# Setting the volume per atom of NiPd3Si2Ge2 (Pm) by means of the biaxial strain in the (001) plane

Calculations with MACE 0.3.16 at the MACE-MPA-0 level were used to find the biaxial strain in the (001) plane for which the volume per atom of NiPd3Si2Ge2 (Pm) lies within 0.020 Å³ of 15.170 Å³. Only a fixed set of settings could be run, namely -1, 0, +1 and +2 %.

A first run at 0 % resulted in 14.884 Å³. It is known that stretching a crystal usually gives it more volume. Because the current value was too low, this pointed to +2 % as the next setting, and the run there gave 15.180 Å³. This falls within the tolerance, and the search was complete.